**GeSnTe2 (Pm): finding the biaxial strain in the (001) plane that gives a chosen density**

At what biaxial strain in the (001) plane does the density of GeSnTe2 (Pm) reach 5.70 g/cm³, within 0.02 g/cm³? Calculations with PET-OMat-S in UPET 0.3.1 answer this question. Only the settings 0, +1, +2 and +3 % can be computed.

Starting at 0 %, we obtain 5.91 g/cm³.

The current value is too high. Since stretching a crystal usually lowers its density, the setting should move accordingly. The next run uses +2 %. Its value is 5.70 g/cm³. The tolerance is satisfied. The search therefore ends.